**Finding the strain along [110] under uniaxial stress at which CdSe (zinc blende) reaches a given mean nearest-neighbour distance**

Exercise: at which strain along [110] under uniaxial stress does the mean nearest-neighbour distance of CdSe (zinc blende) reach 2.6836 Å, within 0.0007 Å? We answer this with SevenNet-l3i5 calculations in SevenNet 0.13.0. Consider only -3, -1.5, 0, +1.5 and +3 %, since runs at any other setting are not possible here.

The first run, at 0 %, gives 2.6890 Å. The value so far is too high. Since stretching a crystal usually moves its atoms apart, the next setting is -3 %. It gives 2.6779 Å. The line through the two most recent results meets the target at roughly -1.5 %. Rounded to an available setting, this is -1.5 %, giving 2.6831 Å. With 2.6831 Å at -1.5 %, the search is complete after three runs.